Which of 8 crystals of space group P6/mmm has a minimum optical phonon frequency of 58 cm⁻¹, within 10 cm⁻¹? Candidates are run in turn with PBEsol in VASP 6.6.1.

Starting point: bulk modulus per candidate, from earlier calculations.

```
candidate  bulk modulus (GPa)
TaGa2                   149.0
LaGa2                    74.0
NbAl2                   139.6
TaB2                    319.9
In2Ni3Sb                123.1
ScB2                    200.6
LaH2F                    59.8
TaAl2                   146.3
```

Among crystals of space group P6/mmm, a higher bulk modulus has mostly gone with a higher minimum optical phonon frequency in earlier results, and the search uses this to choose the next candidate.

Run 1: LaH2F, 46 cm⁻¹.

Below target. The next candidate, LaGa2, has a higher bulk modulus of 74.0 GPa and returns 62 cm⁻¹.

The search ends here with this crystal. Total: two runs.